Question: at which biaxial strain in the (110) plane does the mean nearest-neighbour distance of Ba2ScGaO4F2 (I4/mmm) reach 2.1391 Å, within 0.0004 Å? We answer this with LDA calculations in Quantum ESPRESSO 7.5. Only the settings -1, -0.5, 0, +0.5 and +1 % are available for runs.

We start at 0 %. The result is 2.1467 Å.

So far the result is too high. From physics, stretching a crystal usually moves its atoms apart. The next setting is chosen on the side this points to. -1 % gives 2.1389 Å.

The result falls within the tolerance. The search is done, with two runs in total.